Problem: for MnZn (CsCl type), which biaxial strain in the (110) plane brings the maximum atomic spin moment to 2.822 μB within 0.004 μB? Each trial is a PBEsol calculation in Elk. Runs are possible only at -1, 0, +1 and +2 %.

The first run, at 0 %, gives 2.758 μB. One run below the target fixes no direction, so a second is made at +2 %, giving 2.819 μB. This lies within the tolerance, so the search ends after two runs.